Finding the thickness of a film with (100) faces that gives MgZnO2 (Pmn2_1) a chosen mean nearest-neighbour distance

My aim was to find the thickness of a film with (100) faces for which the mean nearest-neighbour distance of MgZnO2 (Pmn2_1) comes to 1.942 Å with an accuracy of 0.001 Å. I did this with PBE in Quantum ESPRESSO 7.5. My calculations are limited to the settings 5, 6.6, 8.3 and 9.9 Å.

I started at 6.6 Å and got 1.925 Å.

The value was below the target, but with only one run I did not know in which direction to change the setting. I therefore tried 5 Å next and got 1.920 Å.

That step took me further from the target. I therefore went to the other side and calculated at 8.3 Å, getting 1.942 Å.

The result is within the tolerance, which ended the search after three runs.